I looked for the pressure at which the minimum direct gap of KLaHfTiO6 (F-43m) hits 2.912 eV (tolerance 0.008 eV), using r2SCAN+rVV10 in VASP. Relaxation was done separately, with r2SCAN. Runs are only available at 0, 3, 6, 9 and 12 GPa.

I started at 0 GPa and got 2.826 eV. The value from the first run, at the edge of the available settings, is too low. That leaves one direction only, and 3 GPa gives 2.869 eV. The last two runs, joined by a straight line, put the target near 6.0 GPa. The closest available, 6 GPa, gives 2.909 eV. That meets the target of 2.912 eV within the tolerance, so no further runs are needed.